The task: find the pressure at which VSe (Cmcm) has a density of 6.73 g/cm³, give or take 0.03 g/cm³. Each trial is a PBEsol calculation run in VASP 6.6.1. The available settings are limited to 0, 2, 4 and 8 GPa.

At 2 GPa, the first calculation gives 6.59 g/cm³. With the result too low, we use a piece of physics: pressure raises the density. That puts the next setting at 4 GPa, and the calculation gives 6.73 g/cm³. We are within the tolerance now, and the search stops.